**Finding the biaxial strain in the (10-10) plane at which PtPb (NiAs type) reaches a target density**

Target: a density of 15.171 g/cm³ for PtPb (NiAs type), within 0.010 g/cm³. Setting to vary: biaxial strain in the (10-10) plane. Each value is calculated with PBEsol in VASP. Only -1, -0.5, 0, +0.5 and +1 % can be used as settings.

The search begins at 0 %, where the value is 15.222 g/cm³.

The value so far is too high. Since stretching a crystal usually lowers its density, the next setting is +0.5 %. It gives 15.164 g/cm³. This is within the tolerance. The search ends after two runs.